# Looking through crystals with the rock-salt structure for a target minimum direct gap

Finding which of the 10 crystals with the rock-salt structure has a minimum direct gap of 3.9 eV, within 0.1 eV, meant calculating the candidates one after the other, which I did with PBEsol in FLEUR. I should add that the structures used here had already been relaxed with PBE. I started from the known mean atomic mass of each candidate, listed in the table below.

| candidate | mean atomic mass (u) |
|---|---|
| NaBr | 51.4 |
| SrS | 59.8 |
| CaTe | 83.8 |
| SrTe | 107.6 |
| PbS | 119.6 |
| RbCl | 60.5 |
| LiH | 4.0 |
| SrSe | 83.3 |
| KBr | 59.5 |
| SrO | 51.8 |

For crystals with the rock-salt structure, earlier results show the mean atomic mass and minimum direct gap mostly move in opposite directions: where the mean atomic mass is higher, the minimum direct gap is mostly smaller. That guided the choice.

1. My first choice was CaTe, and its minimum direct gap turned out to be 2.6 eV.
2. This was too low, which called for a lower mean atomic mass. I chose NaBr at 51.4 u, and the result was 3.9 eV.

This is therefore the crystal the search was meant to find, reached after two runs.